**Finding the pressure at which GaAs (zinc blende) reaches a chosen elastic constant C12**

To see at which pressure GaAs (zinc blende) attains an elastic constant C12 of 57.7 GPa, within 2.0 GPa, we run a sequence of calculations with PET-OMAD-S in UPET 0.3.1. The calculations are limited to a fixed set of settings, namely 0, 2, 4 and 8 GPa, and no values in between are available.

We begin at 0 GPa and obtain 46.9 GPa.

The first run used a setting at one end of the available range, and its value came out too low. Only settings on one side remain, so the next run uses 2 GPa. It gives 56.7 GPa.

The result is close enough to the target of 57.7 GPa, and no further runs are needed.